The question addressed here is at which strain along [110] under uniaxial stress the volume per atom of SrCaRu2O6 (I-42m) equals 11.465 Å³ to within 0.010 Å³. Calculations with PBEsol in the unnamed plane-wave code are used to answer it. The available runs are restricted to the settings -3, -1.5, 0, +1.5 and +3 %.

A first calculation at 0 % gives 11.552 Å³. As the current value is too high and stretching a crystal usually gives it more volume, the search moves to −3 %. The result there is 11.373 Å³. From the last two runs, a linear estimate puts the target at approximately −1.5 %. The next run is therefore at −1.5 %, the nearest setting available, and gives 11.463 Å³. The value is within the tolerance of the target, so the search stops here, after three runs in total.